Determination of the pressure at which CaSiO3 (cubic perovskite) attains a target volume per atom

The question addressed here was at which pressure the volume per atom of CaSiO3 (cubic perovskite) would equal 9.669 Å³ to within 0.020 Å³. It was answered with rigid-ion Morse calculations in LAMMPS. The grid of settings comprised 0, 3, 6 and 9 GPa only.

The first run, at 3 GPa, gave 9.543 Å³. The value obtained so far was too low. Since pressure lowers the volume per atom, the next run used 0 GPa, which gave 9.662 Å³. This lay close enough to the target of 9.669 Å³, and the search stopped after two runs.